### Finding the biaxial strain in the (001) plane that gives TaWMo (Fmm2) a chosen volume per atom

The question is at which biaxial strain in the (001) plane the volume per atom of TaWMo (Fmm2) reaches 15.764 Å³, within 0.030 Å³. We answer it with LDA calculations in VASP. In this protocol, the allowed settings are fixed to -1.6, -0.8, 0, +0.8 and +1.6 %. Intermediate settings cannot be run.

We begin with 0 %, which yields 15.876 Å³. Known from physics: stretching a crystal usually gives it more volume. With the current value too high, the search moves to −1.6 % and obtains 15.613 Å³. From a linear estimate through the two most recent runs, the target should lie at about −0.68 %. The next run is at −0.8 %, the nearest available setting, and gives 15.744 Å³. Since this value is within the tolerance, we stop here, after three runs.